Calculations with r2SCAN, performed in VASP, are used to determine the pressure at which ScZn2Se3F (P-6m2) attains a mean nearest-neighbour distance of 2.5065 Å, within 0.0030 Å. The admissible settings for a run are limited to 0, 2, 4 and 8 GPa.

Starting at 4 GPa, the calculation gives 2.4747 Å. At this stage the result was too low. It is known that pressure usually brings the atoms closer together. Accordingly, the search moved to 2 GPa, where the calculated value was 2.4901 Å. Drawing a straight line through the two latest results gives about −0.1 GPa for the target. The run is made at 0 GPa, the nearest available setting, and yields 2.5074 Å. As this is within the tolerance of the target value, no further runs were made. The search required three runs.

The runs described above are listed in the following table in the order in which they were carried out.

\begin{tabular}{lr}
\hline
pressure (GPa) & mean nearest-neighbour distance (Å) \\
\hline
4 & 2.4747 \\
2 & 2.4901 \\
0 & 2.5074 \\
\hline
\end{tabular}